## A search among films that contain silicon for a given work function

Among 14 films that contain silicon, one with a work function of 3.9 eV, within 0.1 eV, is sought. Calculations with PBEsol in GPAW 26.7.0 are run one candidate at a time.

We start from known values of the mean nearest-neighbour distance. Earlier calculations give them for all candidates, as listed below.

| candidate | crystal structure | film | mean nearest-neighbour distance (Å) |
|---|---|---|---|
| Ti2SiGe(010) | P-6m2 | 5.2 Å | 2.5122 |
| Si3Ge2C3(110) | Fmm2 | 7.1 Å | 1.9362 |
| NiRuSiGe(001) | P2_1 | 13.9 Å | 2.3634 |
| Zr2TiWSi4(100) | – | 7 Å, W at the surface | 2.4868 |
| Ti2SiC(100) | Imm2 | 8.8 Å | 2.0865 |
| HfTiSi2(010) | Pmc2_1 | 10.2 Å | 2.4999 |
| Ba3Al2Si2(100) | Immm | 4.3 Å | 2.8042 |
| TaWSi4(100) | C2/m | 12.0 Å | 2.5757 |
| TiMoSi4(001) | P2/c | 11.8 Å | 2.4690 |
| ZrSiGe(001) | C2/c | 4.5 Å | 2.5510 |
| WMoSi4(001) | I4_1/amd | 3.9 Å | 2.4969 |
| Sr2Ca2SiGe(100) | Pmn2_1 | 4.9 Å | 2.9329 |
| TiIrSi2(010) | P2_1/m | 6.0 Å | 2.4101 |
| BaSi2(11-20) | P6/mmm | 6.1 Å | 2.7410 |

Earlier results for films that contain silicon show a trend. Those with a larger mean nearest-neighbour distance mostly have a smaller work function. We use this to guide the choice.

The first candidate is Zr2TiWSi4(100). Its work function comes out at 4.1 eV.

Since the value is too high, we move to a larger mean nearest-neighbour distance. The candidate is ZrSiGe(001) (2.5510 Å), which gives 3.7 eV.

The last two results, on a straight line, put the target near 2.5189 Å in mean nearest-neighbour distance. The nearest remaining candidate, Ti2SiGe(010) (2.5122 Å), gives 3.9 eV.

This crystal is the one we looked for. The search ends here.